## The shear strain between [010] and [100] at which Hf2Sn2Se3S5 (Cm) reaches a target mean nearest-neighbour distance

We ask at which shear strain between [010] and [100] the mean nearest-neighbour distance of Hf2Sn2Se3S5 (Cm) reaches 2.5787 Å, within 0.0005 Å. We answer this with SevenNet-l3i5+D3(BJ) calculations in SevenNet. Calculations are available only at 0, +1.5, +3 and +4.5 %.

We start at +1.5 %. This gives 2.5821 Å. This is above the target. We probe a second setting, +3 %, to find the trend. The result is 2.5790 Å. The search is complete after two runs, as this result lies within the tolerance.